Selecting among crystals of space group C2 that contain carbon by lattice parameter a

To find a crystal with a lattice parameter a of 8.45 Å within 0.06 Å among 9 crystals of space group C2 that contain carbon, candidates are calculated one after another with r2SCAN+rVV10 in the unnamed plane-wave code.

Each candidate comes with a known mean atomic mass, listed here.

```json
[
  {"candidate": "CoPd5C2", "mean atomic mass (u)": 77},
  {"candidate": "Li4ZrCO6", "mean atomic mass (u)": 19},
  {"candidate": "Li4TiCO6", "mean atomic mass (u)": 15},
  {"candidate": "AuPd5C2", "mean atomic mass (u)": 94},
  {"candidate": "Pd5PtC2", "mean atomic mass (u)": 94},
  {"candidate": "Li4HfCO6", "mean atomic mass (u)": 26},
  {"candidate": "Li4VCO6", "mean atomic mass (u)": 16},
  {"candidate": "NiPd5C2", "mean atomic mass (u)": 77},
  {"candidate": "Li4GeCO6", "mean atomic mass (u)": 17}
]
```

Earlier results for crystals of space group C2 that contain carbon show that those with a higher mean atomic mass mostly have a smaller lattice parameter a, and this guides the choice of candidates. First, Li4GeCO6 is calculated, giving a lattice parameter a of 9.38 Å. With the result above the target, the search moves to a higher mean atomic mass and takes CoPd5C2 (77 u), which gives 8.44 Å. The search therefore ends here, with this crystal as the one sought.